Goal: find the biaxial strain in the (0001) plane at which Hf2AlW2C3 (P-3m1) has a density of 11.99 g/cm³ (±0.05 g/cm³). All runs used PBE in VASP 6.6.1. Runs are only available at -3, -1.5, 0, +1.5 and +3 %.

I started at −3 % and got 12.74 g/cm³. So far the result is too high. Because stretching a crystal usually lowers its density, the setting moves to −1.5 %, which gives 12.49 g/cm³. The last two runs, joined by a straight line, put the target near +1.5 %. The closest available, +1.5 %, gives 12.00 g/cm³. Close enough to 11.99 g/cm³, so that ends the search after three runs.

Full list of runs, in the order in which they were done:

<table>
<tr><th>strain (%)</th><th>density (g/cm³)</th></tr>
<tr><td>−3</td><td>12.74</td></tr>
<tr><td>−1.5</td><td>12.49</td></tr>
<tr><td>1.5</td><td>12.00</td></tr>
</table>